The question is at which strain along [110] under uniaxial stress the uniaxial stress of Si2GeSn (P-4m2) reaches 1.40 GPa, within 0.10 GPa. Calculations with PBE in CP2K answer it. Runs are available only at -1.6, -0.8, +0.8 and +1.6 %.

The first run, at −1.6 %, gives −1.34 GPa. So far the result is too low. Because more stretching needs more tensile stress, the search moved to +0.8 %. That run gave 0.69 GPa. The last two runs, joined by a straight line, point to about +1.64 %. The next run is at +1.6 %, the nearest setting. It gives 1.38 GPa. The search finished after three runs. The last result is within the tolerance.